Tuning the bulk modulus of ZnBeS2 (P3m1) by biaxial strain in the (0001) plane

Target: a bulk modulus of 86.4 GPa for ZnBeS2 (P3m1), within 1.0 GPa. Calculations with PBEsol in Quantum ESPRESSO search over biaxial strain in the (0001) plane. Runs can be made at -3, -1.5, 0, +1.5 and +3 % and at no other settings.

Starting at -1.5 % gives 93.2 GPa. That is too high, and one run does not show which way to go. A second run at +1.5 % gives 78.8 GPa. A linear estimate from the last two runs puts the target near -0.1 %. The closest setting, 0 %, yields 85.8 GPa. That is close enough to 86.4 GPa, within tolerance, so no further run is made.